Using PET-MAD-S 1.6 in UPET 0.3.1, we calculate the maximum zone-centre phonon frequency without LO shift of 9 crystals of space group Immm one by one until a value of 245.1 cm⁻¹, within 20.0 cm⁻¹, is found.

The table below lists the bulk modulus of the candidates, as obtained in earlier calculations.

| candidate | bulk modulus (GPa) |
|---|---|
| Ti4VN5 | 265.17 |
| Ti3V2N5 | 276.57 |
| NbV2CN2 | 270.31 |
| TaNb2C3 | 230.36 |
| Zr2NbCN2 | 220.99 |
| HfSiGe2O8 | 233.65 |
| TiTaSi2 | 149.54 |
| Zr3CN2 | 214.98 |
| GaIn2Te2Se | 42.87 |

The choice of the next candidate follows a tendency seen in earlier results for crystals of space group Immm, where a higher bulk modulus mostly goes with a higher maximum zone-centre phonon frequency without LO shift. The search begins with Ti3V2N5. Its maximum zone-centre phonon frequency without LO shift is 581.6 cm⁻¹. Since the result is too high, the next candidate should have a lower bulk modulus. We choose TiTaSi2, with 149.54 GPa, and obtain 387.3 cm⁻¹. A straight line through the last two results puts the target at a bulk modulus of about 56.57 GPa. Of the crystals left, GaIn2Te2Se comes nearest, with 42.87 GPa, and gives 134.2 cm⁻¹. For the wanted crystal, the guiding rule and the computed results point to a bulk modulus in the range from 42.87 GPa to 149.54 GPa. None of the candidates not yet tried lies within that range, and so the search stops after the three runs. The nearest value we obtained was 134.2 cm⁻¹, for GaIn2Te2Se.